Among 15 films that contain nitrogen, one with an ionisation energy of 5.696 eV (tolerance 0.070 eV) is sought. Candidates are calculated one after the other with PBE in GPAW 26.7.0. The crystal structures used here had been relaxed beforehand with r2SCAN.

Previous calculations have established the band gap of each candidate. These values are collected here.

| candidate | crystal structure | film | band gap (eV) |
|---|---|---|---|
| In3AsPN(010) | Cm | 8.1 Å | 0.9 |
| AlGa2N3(100) | Imm2 | 7.9 Å | 1.8 |
| AlGa3P2N2(010) | Cm | 8.8 Å | 1.4 |
| SiGeSnN4(010) | P2_1/m | 4.7 Å | 0.2 |
| Sn3N4(0001) | P6_3/m | 6.9 Å | 0.2 |
| InAlN2(010) | Pna2_1 | 10.0 Å | 1.3 |
| MgGeN2(11-20) | R3m | 9.6 Å | 0.8 |
| ScN(110) | zinc blende | 10.3 Å | 1.5 |
| GaN(110) | zinc blende | 9.5 Å | 1.7 |
| BN(110) | zinc blende | 6.4 Å | 2.2 |
| AlN(110) | zinc blende | 4.7 Å | 1.7 |
| NaCNO(11-20) | R3m | 3.5 Å | 5.0 |
| In3As2N(100) | I-4m2 | 4.1 Å | 0.3 |
| Al3AsPN(11-20) | P3m1 | 7.3 Å | 1.3 |
| InN(10-10) | wurtzite | 6.2 Å | 0.7 |

In earlier results for films that contain nitrogen, crystals with a larger band gap were mostly found to have a higher ionisation energy. This is taken into account when selecting the next candidate.

The search begins with In3AsPN(010). Its calculated ionisation energy is 4.988 eV.

That is below the target, so we choose BN(110), whose band gap of 2.2 eV is larger. It gives 6.363 eV.

The result lies above the target. We therefore move to a smaller band gap and calculate InAlN2(010) (1.3 eV), which yields 5.454 eV.

Following a straight line through the last two results, the target should lie near a band gap of 1.5 eV. The closest remaining candidate, ScN(110) at 1.5 eV, gives 3.588 eV.

Against expectation, the result for ScN(110) is further off. The band gap is only a rough guide, and the search proceeds. To bring the value up, we go to a larger band gap. The candidate GaN(110), at 1.7 eV, gives 5.737 eV.

This is the crystal that was looked for, so the search ends here.